**Finding a target effective electron mass among crystals that contain scandium**

Among 13 crystals that contain scandium, one with an effective electron mass of 0.44 mₑ, within 0.03 mₑ, is sought. Calculations use r2SCAN in VASP, for one candidate at a time.

For each candidate, the band gap is known from earlier work. The table collects these results.

```
candidate          structure  band gap (eV)
YSc4GaN6                Cmmm            0.6
ScAlIn2N4               Cmmm            1.5
ScBiO3                I4/mcm            1.3
Sc3AlGaN5               Cmcm            0.8
ScTaO4                I4_1md            3.7
Sc2Ga2InN5              Immm            1.7
SrSc2B2O7                R32            4.9
YScInN3                 Imm2            1.6
ScAl2InN4                 Pm            2.6
ScAlO3                  C2/c            4.5
Sc6AlInN8               C2/m            1.0
ScAlO3      cubic perovskite            1.8
YScGa2N4                 I-4            2.9
```

In earlier results for crystals that contain scandium, the band gap and the effective electron mass mostly rise together. A larger band gap thus points to a larger effective electron mass. This guides the choice.

ScAlO3 (cubic perovskite) is calculated first. It gives 0.64 mₑ.

This is too high. So a crystal with a smaller band gap is next: ScBiO3, with a band gap of 1.3 eV. It gives 0.32 mₑ.

The last two results define a straight line. It meets the target at a band gap of about 1.5 eV. ScAlIn2N4, at 1.5 eV, is nearest among those left. It yields 0.18 mₑ.

ScAlIn2N4 does not follow the rule of thumb. Its result is further from the target. Other factors besides the band gap must matter. We go on. Since the result is too low, Sc2Ga2InN5 comes next. Its band gap of 1.7 eV is larger. The calculation gives 0.55 mₑ.

The result is too high. We turn to a smaller band gap and choose YScInN3 (1.6 eV). It yields 0.42 mₑ.

This meets the target of 0.44 mₑ, so the search ends here.